Screening crystals of space group I-42d that contain phosphorus for a target formation energy

9 crystals of space group I-42d that contain phosphorus are candidates. Goal: formation energy −0.0969 eV/atom within 0.0100 eV/atom. The formation energy of each is computed in turn with RPA@r2SCAN in VASP 6.6.1. Before these calculations, all structures had been relaxed with r2SCAN.

The mean atomic mass of each candidate is already known:

| candidate | mean atomic mass (u) |
|---|---|
| ZnSiP2 | 38.85 |
| SiSnP2 | 52.19 |
| Si2BP | 24.49 |
| CdSiP2 | 50.61 |
| CuSiP2 | 38.39 |
| CuPN2 | 30.63 |
| SiPbP2 | 74.31 |
| AgPN2 | 41.71 |
| NaPN2 | 20.49 |

For crystals of space group I-42d that contain phosphorus, earlier results indicate that mean atomic masses and formation energies mostly rise together. Candidates are chosen accordingly. Candidate 1, AgPN2: formation energy −0.0567 eV/atom. A candidate with a lower mean atomic mass should bring the value down. The next one is CuSiP2, whose mean atomic mass is 38.39 u, and it gives −0.1002 eV/atom. With a target of −0.0969 eV/atom, this crystal meets the criterion, and no further crystals are needed.